## Finding the right biaxial strain in the (001) plane for a chosen mean nearest-neighbour distance in BaTiO3 (P4mm)

At which biaxial strain in the (001) plane does the mean nearest-neighbour distance of BaTiO3 (P4mm) reach 2.1448 Å, give or take 0.0020 Å? Calculations with PBEsol+U in Quantum ESPRESSO can answer that. Runs are possible at -1, -0.5, 0 and +0.5 %, and at no other settings.

At 0 %, the first calculation comes out at 2.1300 Å.
The value so far is too low. Since stretching a crystal usually moves its atoms apart, the next setting to try is +0.5 %, which gives 2.1440 Å.
This is close enough to the target of 2.1448 Å, and the search stops.